Runs in CP2K with PBE are used to find the biaxial strain in the (0001) plane at which the mean nearest-neighbour distance of Li4NCl (R-3m) comes to 2.0754 Å, to within 0.0010 Å. No setting other than -3, -2, -1 and 0 % can be run.

Starting at 0 %, the value comes out at 2.0896 Å. The value so far is too high. Since stretching a crystal usually moves its atoms apart, the next setting is -1 %, on the side this points to. It gives 2.0821 Å.

A straight line through the last two runs reaches the target at about -1.9 %. The nearest available setting, -2 %, gives 2.0747 Å. This lies close enough to the target of 2.0754 Å, and the search stops after three runs.